There are 9 crystals that contain antimony to choose from, and the one wanted has a shear modulus of 20 GPa, to within 1 GPa. Its shear modulus is found by calculations with MACE-MPA-0+D3(BJ) in MACE 0.3.16, done for one candidate after another. The following table shows the mean nearest-neighbour distance of the candidates, which is known from earlier calculations.

| candidate | mean nearest-neighbour distance (Å) |
|---|---|
| InAlSb2 (P-4m2) | 2.7049 |
| Al2GaSbAs2 (Imm2) | 2.4808 |
| AlGa5Sb6 (C222) | 2.6506 |
| AlGa3SbAs3 (R3m) | 2.4842 |
| BiSbTeSe2 (C2/m) | 2.8841 |
| BiSbI6 (R3) | 3.0378 |
| Al6GaSb7 (R3m) | 2.6567 |
| Zn4Si3GeSb8 (P-4) | 2.6013 |
| Ba5CaSb2N2 (I4/mmm) | 2.8452 |

Among crystals that contain antimony, the shear modulus has mostly been found to decrease as the mean nearest-neighbour distance becomes larger in earlier results, so this helped decide which candidate to try next.

The first calculation is for BiSbI6 and gives 7 GPa. The value is too low. The next choice is therefore InAlSb2, which has a smaller mean nearest-neighbour distance of 2.7049 Å, and its result is 20 GPa. This result is close enough to the target of 20 GPa, so the search ends with this crystal after two runs.